Finding the biaxial strain in the (001) plane that gives Mg3BN3 (P4/mmm) a chosen band gap

For Mg3BN3 (P4/mmm), the task is to find the biaxial strain in the (001) plane at which the band gap equals 0.731 eV to within 0.020 eV. The runs below are r2SCAN calculations done in VASP. Calculations are available at -2, -1, 0, +1 and +2 % and at no other settings.

At 0 %, the first run gives a value of 0.632 eV. That is too low. To find out which way to move, a second run at −2 % is needed. It gives 0.833 eV.

A linear estimate from the last two runs puts the target near −1.0 %. The nearest setting we can use is −1 %. It gives 0.732 eV. That is close enough to 0.731 eV, and no further runs are needed.